## Crystals that contain titanium with a prescribed density of states near the Fermi level

Calculations with optB88-vdW in VASP, done one candidate at a time, are used to find which of 9 crystals that contain titanium has a density of states near the Fermi level of 0.811 states/eV per atom within 0.020 states/eV per atom.

The table lists the volume per atom for each candidate, known from earlier calculations.

```
candidate  structure  volume per atom (Å³)
TiAlRu2      Heusler                14.058
Ti2CN          P-6m2                11.627
Hf3TiN4       P4/mmm                11.234
Ti2Ge          P-62m                16.428
TiMo       CsCl type                15.691
TiAl3           Cmmm                16.264
Ti2Ag         I4/mmm                17.095
HfTi2N3       I4/mmm                10.423
TiAlNi2      Heusler                12.725
```

For crystals that contain titanium, earlier results show that the density of states near the Fermi level is mostly higher where the volume per atom is larger. This rule guides which candidate comes next.

A first calculation, for Ti2Ge, yields 0.656 states/eV per atom. The value is below the target. A candidate with a larger volume per atom, Ti2Ag at 17.095 Å³, gives 0.812 states/eV per atom. With this result, the crystal sought has been found, and the search stops after two runs.